Tuning the band gap of SnTe (rock salt) through the isotropic strain

I looked for the isotropic strain at which SnTe (rock salt) has a band gap of 0.22 eV, within 0.01 eV. The runs used r2SCAN in the unnamed code. We can only run it at 0, +0.5, +1, +1.5, +2, +2.5 and +3 %.

I started at +0.5 %. That gave 0.18 eV.

That is too low. One run doesn't tell which way to go, so I ran a second one at +1.5 %. It gave 0.26 eV.

Drawing a straight line through the last two points gives about +1.00 %. The closest I could run was +1 %, which gave 0.22 eV.

This lies within the tolerance of the target. The search took three runs.